The search concerns TaNbAl2O8 (Cm) and asks which biaxial strain in the (100) plane brings its density to 5.45 g/cm³, within 0.01 g/cm³. The answer is obtained from PBEsol calculations in VASP. Calculations are available only at -3, -2, -1 and 0 %.

Starting at 0 %, the calculation gives 5.36 g/cm³. So far the result is too low. It is known that stretching a crystal usually lowers its density. The search therefore moves to -1 %, and the result there is 5.42 g/cm³. Since the previous step went the right way but fell short, the next setting lies further on, at -3 %. It gives 5.53 g/cm³. A straight line through the two most recent results suggests the target near -1.5 %. The closest available setting is at -2 %, and there the value is 5.47 g/cm³. The results for -2 % and -1 %, two neighbouring settings, enclose the target of 5.45 g/cm³, and no setting between them is available. Neither result is within the tolerance. The closer one is -2 %, with 5.47 g/cm³, and a straight-line estimate reaches the target at about -1.6 %.